The goal is to find, among 9 crystals of space group R3m that contain phosphorus, a crystal with a minimum optical phonon frequency of 47.35 cm⁻¹. A deviation of 3.00 cm⁻¹ is accepted. The minimum optical phonon frequency of each candidate is computed separately with PET-OMAD-S in UPET 0.3.1. Earlier calculations give the bulk modulus for every candidate. The following table lists them.

\begin{tabular}{lr}
\hline
candidate & bulk modulus (GPa) \\
\hline
Ga5Sb4P & 52.2 \\
Al5Sb4P & 54.9 \\
Ga4SbAs2P & 61.9 \\
ZnAlPS & 78.0 \\
AlGa3P3N & 96.3 \\
In5Sb4P & 44.1 \\
AlBSbP & 86.9 \\
Ga5As2P2N & 80.2 \\
GaTlAsP & 58.2 \\
\hline
\end{tabular}

Earlier results indicate a rule for crystals of space group R3m that contain phosphorus. Those with a higher bulk modulus mostly show a higher minimum optical phonon frequency. The search relies on this rule. We start with ZnAlPS. The calculation gives 85.70 cm⁻¹. The target is lower than this result. A candidate with a lower bulk modulus is therefore chosen. Al5Sb4P, at 54.9 GPa, gives 37.50 cm⁻¹. A straight line through the last two results puts the target at a bulk modulus of about 59.6 GPa. Of the crystals left, GaTlAsP comes nearest with 58.2 GPa, and it gives 41.45 cm⁻¹. The target is estimated at a bulk modulus of about 63.1 GPa by a straight line through the last two points, and Ga4SbAs2P, with 61.9 GPa, is the closest remaining choice. It gives 41.77 cm⁻¹. After four runs, the screening stops without a suitable crystal. The wanted bulk modulus should lie between 61.9 GPa and 78.0 GPa, given the results and the rule that guided the search. No candidate left to try falls inside this window. The nearest value came from Ga4SbAs2P, with 41.77 cm⁻¹.